The aim is to find the pressure at which ZrTiGe2 (Pmmn) has a lattice parameter a of 3.758 Å, to within 0.004 Å. I use PBEsol in Quantum ESPRESSO. Available settings: 0, 3, 6 and 9 GPa. Calculations at other settings are not possible.

I start at 9 GPa and obtain 3.713 Å. Result so far: too low. It is known that pressure usually shortens the lattice parameters, which points to 6 GPa. That run gives 3.734 Å. Fitting a straight line to the last two runs, I expect the target near 2.6 GPa. The run at 3 GPa, the nearest option, gives 3.759 Å. That is within the tolerance, so the search ends here.